### MgZnO2 (R-3m): finding the strain along [11-20] under uniaxial stress that gives a chosen volume per atom

We seek the strain along [11-20] under uniaxial stress at which the volume per atom of MgZnO2 (R-3m) comes to 9.498 Å³, within 0.005 Å³. Each run is a calculation with PBEsol in VASP 6.6.1. Runs are possible at -1, -0.5, 0, +0.5 and +1 % and at no other setting.

We begin at -0.5 %. The result is 9.524 Å³. At this stage the value is too high. Because stretching a crystal usually gives it more volume, the search moves to -1 %. The result is 9.501 Å³. The result falls within the tolerance around the target. The search is complete after two runs.